**Determination of the biaxial strain in the (11-20) plane that gave ZnTe (wurtzite) the wanted strain normal to the plane**

Calculations with CHGNet 0.3.0 in the chgnet package were run to find the biaxial strain in the (11-20) plane that brought the strain normal to the plane of ZnTe (wurtzite) to 5.06 % within 0.40 %. The calculations could be set up at -3, -1.5, +1.5 and +3 % and at no other settings.

Run one was done at -1.5 % and gave 2.45 %.

The last result was too low. The next setting, -3 %, was chosen on the side indicated by the fact that a crystal that is stretched in a plane usually gets thinner across it. It gave 4.83 %.

The tolerance was met, and the search ended here.